**Selection by ionisation energy among sheets that contain sulfur**

Among 11 sheets that contain sulfur, the one with an ionisation energy of 6.37 eV, within 0.04 eV, is sought. Candidates are calculated one after another with MS2, using GPAW. The structures used here had been relaxed previously with a separate method, PBE+D3(BJ).

Earlier calculations give the following values of band gap for the candidates.

```json
[
  {"candidate": "HfS2", "form": "single layer", "band gap (eV)": 1.46},
  {"candidate": "WS2", "form": "single layer", "band gap (eV)": 1.97},
  {"candidate": "GaS", "form": "turned 180°, S over Ga", "band gap (eV)": 2.27},
  {"candidate": "HfSeS", "form": "4 layers", "band gap (eV)": 0.62},
  {"candidate": "WMoS4", "form": "single layer", "band gap (eV)": 1.81},
  {"candidate": "GaInSeS", "form": "4 layers", "band gap (eV)": 1.18},
  {"candidate": "GaSBr", "form": "2 layers", "band gap (eV)": 1.78},
  {"candidate": "SnS2", "form": "turned 180°, S over Sn", "band gap (eV)": 1.84},
  {"candidate": "Sb2S3", "form": "2 layers", "band gap (eV)": 0.56},
  {"candidate": "PtS2", "form": "2 layers", "band gap (eV)": 1.03},
  {"candidate": "MoS2", "form": "single layer", "band gap (eV)": 1.77}
]
```

For sheets that contain sulfur, a larger band gap has in earlier results usually been accompanied by a higher ionisation energy. The next candidate was selected accordingly.

Starting with GaSBr, the calculated value is 6.65 eV. Since the result is too high, HfS2 is chosen next for its smaller band gap of 1.46 eV. Its calculated value is 6.63 eV. This result is too high, so a crystal with a smaller band gap is taken next: GaInSeS, with 1.18 eV. It gives 5.80 eV. Within the set of candidates, the search produced no match. According to the results and the rule governing the search, a band gap between 1.18 eV and 1.46 eV would be required. No untried candidate has a value in this interval. The result closest to it was 6.63 eV, for HfS2.